**Screening crystals that contain silicon for a wanted value of effective electron mass**

Question: which of these 10 crystals that contain silicon reaches an effective electron mass of 0.54 mₑ, within 0.02 mₑ? I answer it by calculating candidates one by one with PBE in CP2K 2026.2. Before these calculations, I relaxed the crystal structures with PBEsol. From earlier calculations, the candidates have the following band gaps.

| candidate | band gap (eV) |
|---|---|
| ZrSi3O8 (P3m1) | 4.7 |
| SiGeO4 (P6_3) | 4.4 |
| Si2As2O (Cmc2_1) | 1.1 |
| SiS2 (P6_222) | 1.9 |
| SiGe2SnO8 (Imm2) | 1.6 |
| Si3Ge2SnN8 (Pm) | 2.6 |
| HfSi2GeO8 (I-4m2) | 1.5 |
| Ba6TiSiO10 (I-42m) | 2.9 |
| Si2Ge3Sn (C222) | 0.3 |
| HfSi2O6 (C222) | 5.0 |

In earlier results for crystals that contain silicon, the effective electron mass is mostly larger when the band gap is larger. This tells me which candidate to try.

For Si3Ge2SnN8, my first candidate, I obtain 0.37 mₑ. The result is below the target. Next I try SiGeO4, whose band gap is larger (4.4 eV), and obtain 0.54 mₑ. That matches the target of 0.54 mₑ within the tolerance, so I stop here.